Among 12 crystals of space group R32, a crystal with a minimum direct gap of 2.2 eV (tolerance 0.1 eV) was sought. Each candidate was calculated in turn with PBE in GPAW.

The volume per atom of each candidate was already known from earlier calculations and is listed below.

| candidate | volume per atom (Å³) |
|---|---|
| SrY2SnO6 | 15.484 |
| BaZrAl2O6 | 11.216 |
| BaSc2ZrO6 | 13.521 |
| ZrIn2PbO6 | 13.956 |
| SrZrAl2O6 | 10.568 |
| BaSc2HfO6 | 13.479 |
| BaLa2TiO6 | 18.287 |
| BaTiAl2O6 | 11.186 |
| ZnSiO3 | 9.220 |
| BaHfAl2O6 | 11.189 |
| BaAl2SnO6 | 11.486 |
| LaAl2BiO6 | 11.178 |

The choice was guided by earlier results for crystals of space group R32, among which a larger volume per atom mostly went with a smaller minimum direct gap.

1. A first calculation for BaSc2HfO6 returned 2.8 eV.
2. Since the value exceeded the target, SrY2SnO6 was chosen for its larger volume per atom of 15.484 Å³. The result was 1.6 eV.
3. A straight-line estimate through the two latest results pointed to a volume per atom near 14.481 Å³. Among the candidates left, ZrIn2PbO6 (13.956 Å³) was closest. Its result was 2.2 eV.

The requirement was met, and no further crystals were examined.